This brief looks for the share of Li replaced by Cu at which LiNbO3 (R3c) has a maximum gap near the Fermi level of 3.02 eV, to within 0.02 eV. The calculations use HSE06 and are run with the unnamed plane-wave code. For reference, the available settings are 0, 7.14, 12.5 and 25 %, and no others.

At 0 %, the first calculation yields 5.13 eV. A value above the target at the outermost setting leaves settings on one side only. The next, 12.5 %, yields 2.98 eV.

The results at 0 % and 12.5 % fall on either side of the target. A run at 7.14 %, in between, gives 3.03 eV. With this, the target of 3.02 eV is reached within the tolerance, and no further runs are needed. For reference, interpolating the results gives about 8.21 % as the setting for exactly 3.02 eV.